We have 11 crystals of three elements and want one with a density of 5.480 g/cm³, allowing 0.100 g/cm³. Calculations with PET-OMat-S+D3(BJ) in UPET are made for one candidate at a time. Each candidate's mean atomic mass is already available. The table below collects these values.

\begin{tabular}{lrr}
\hline
candidate & structure & mean atomic mass (u) \\
\hline
Ga4Se3S & Cm & 68.5 \\
GeSn2N4 & Pm & 52.3 \\
W2Te3Se & P-3m1 & 138.2 \\
Sn3Se4S2 & P3m1 & 81.8 \\
CaMg2Cl6 & C2/m & 33.5 \\
Ga3As2P & I-4m2 & 65.0 \\
KAlTe2 & I4/mcm & 80.3 \\
SiSeS & P2/m & 46.4 \\
AgSi2P3 & Imm2 & 42.8 \\
Sc4Te3S3 & Cm & 65.9 \\
Ta3NbO10 & Cm & 56.8 \\
\hline
\end{tabular}

For crystals of three elements, earlier results suggest that mean atomic mass and density mostly rise together. A candidate with a higher mean atomic mass is therefore likely to have a higher density, and we choose accordingly.

We begin with SiSeS, for which the calculation gives 3.888 g/cm³.

Too low, then, and so the next candidate should have a higher mean atomic mass. We take Ga4Se3S (68.5 u) and find 4.788 g/cm³.

Joining the last two results by a straight line, we expect the target at a mean atomic mass near 85.5 u. The closest remaining candidate is Sn3Se4S2 (81.8 u), which gives 5.531 g/cm³.

This value is within the tolerance, so this crystal is the one we wanted.